Formation energy of crystals of space group P4mm that contain silver: search for a target value

Among 11 crystals of space group P4mm that contain silver, one with a formation energy of -0.1346 eV/atom (tolerance 0.0300 eV/atom) is sought. Each candidate is calculated in turn at the PBEsol level in GPAW 26.7.0.

Values of volume per atom for each candidate, from earlier calculations, are listed below.

```
candidate	volume per atom (Å³)
Al2CoAg	14.1
Ti2Al3AgRu4	14.2
Na2Ag2TeSe	23.0
Ti2Cu5AgMo2	13.8
K2Ag2TeSe	27.0
Cs2LiAgCl4	28.9
TiAlCuAg	14.8
ZrAlCuAg	16.2
CoAg	13.7
Li2Ag2TeSe	19.7
La2Al6AgAu	20.6
```

Earlier results for crystals of space group P4mm that contain silver show that those with a larger volume per atom mostly have a lower formation energy. This guides the choice of candidates.

First run: Li2Ag2TeSe, with a formation energy of -0.5697 eV/atom. Too low. Moving to a smaller volume per atom, the next run is TiAlCuAg (volume per atom 14.8 Å³), with a result of -0.1681 eV/atom. A linear estimate from the last two results gives a volume per atom of roughly 14.4 Å³. The closest remaining candidate is Ti2Al3AgRu4 (14.2 Å³), with a result of -0.5963 eV/atom. The result for Ti2Al3AgRu4 does not follow the trend in volume per atom. The search is continued with this in mind. Since the value is below the target, Ti2Cu5AgMo2 is chosen next for its smaller volume per atom of 13.8 Å³. It yields 0.0603 eV/atom. Too high. Moving to a larger volume per atom, the next run is Al2CoAg (volume per atom 14.1 Å³), with a result of -0.1261 eV/atom. This crystal is the one sought, and the search ends.